I sought the strain along [001] under uniaxial stress at which the transverse strain of SrCuO2 (P4/mmm) reaches 0.186 % within 0.020 %, using rMS-RPBEl calculations in VASP. Calculations can be carried out only at the following settings: -1.5, -0.75, +0.75 and +1.5 %.

The first run, at +1.5 %, gave -0.170 %. The value obtained so far was too low. Since a crystal that is stretched in one direction usually shrinks across it, I chose +0.75 % as the next setting, which gave -0.086 %. A straight line through the last two runs reaches the target at about -1.68 %. The nearest available setting is -1.5 %, which gave 0.190 %. This lies within the tolerance around the target of 0.186 %, so I ended the search after three runs.

The complete sequence of runs described above is listed in the following table.

| strain (%) | transverse strain (%) |
|---|---|
| 1.5 | -0.170 |
| 0.75 | -0.086 |
| -1.5 | 0.190 |